## Search for a target formation energy in a set of crystals that contain boron

Among 9 crystals that contain boron, a crystal with a formation energy of -0.544 eV/atom, within 0.050 eV/atom, is sought. The candidates are calculated individually with PBE+D3(BJ) in the unnamed code.

Previous calculations give the following mean nearest-neighbour distances for the candidates.

```
candidate        mean nearest-neighbour distance (Å)
Al3B5P8 (P3m1)                                  2.04
ScB5N6 (P3m1)                                   1.55
AlB5As6 (P-6m2)                                 2.03
InB3N4 (Imm2)                                   1.52
AlB7N8 (P-6m2)                                  1.51
Al3B5As8 (P3m1)                                 2.12
Al3B5Sb8 (P3m1)                                 2.28
BP (Fmm2)                                       1.85
BP (P6_3/mmc)                                   1.85
```

Previous calculations on crystals that contain boron show that a higher formation energy is mostly found together with a larger mean nearest-neighbour distance. The next candidate is chosen with this in mind.

The search starts with Al3B5Sb8, and the result is 0.425 eV/atom. Being too high, the last result points to a smaller mean nearest-neighbour distance. BP (Fmm2), with 1.85 Å, is calculated next and gives 0.022 eV/atom. The result is too high, so a crystal with a smaller mean nearest-neighbour distance is taken next: InB3N4, with a mean nearest-neighbour distance of 1.52 Å. It gives -0.066 eV/atom. The value lies above the target. Moving to a smaller mean nearest-neighbour distance, the next choice is AlB7N8 (mean nearest-neighbour distance: 1.51 Å), with the result -0.837 eV/atom. Result: no crystal found. Judging by the results so far and the rule that guided the search, the mean nearest-neighbour distance of the sought crystal is expected to lie between 1.51 Å and 1.52 Å. No untried candidate lies in this interval. The closest result was -0.837 eV/atom, for AlB7N8.